Screening crystals that contain phosphorus for a target band gap

Goal: a band gap of 1.20 eV, within 0.07 eV, among 12 crystals that contain phosphorus. Method HISS, program unnamed, one crystal per run. Before the runs, all structures had been relaxed with r2SCAN. Table of candidates with mean atomic mass, known in advance:

| candidate | structure | mean atomic mass (u) |
|---|---|---|
| In6Sb5P | Pmm2 | 110.72 |
| Al2In2AsP3 | Amm2 | 56.43 |
| Al6SbAs3P2 | P3m1 | 47.53 |
| Ga6SbAs3P2 | P3m1 | 68.90 |
| Y2CuPSe2 | I-4m2 | 71.71 |
| WP2 | C2/m | 81.93 |
| MgCdSn2P4 | I-4 | 62.25 |
| Ga2BP3 | Cmc2_1 | 40.53 |
| Ga3InAs2P2 | P3m1 | 66.97 |
| Al3SbAsP | P3m1 | 51.43 |
| Ga2CuPSe2 | I-4m2 | 65.32 |
| CdGeP2 | I-42d | 61.75 |

The choice of candidates relies on earlier results for crystals that contain phosphorus, in which a higher mean atomic mass has mostly come with a smaller band gap.

1. First candidate: Ga2BP3. Band gap: 2.19 eV.
2. Too high, so the search moves to a higher mean atomic mass. Ga3InAs2P2, with 66.97 u, gives 1.23 eV.

Accepted as the crystal looked for. Total: two runs.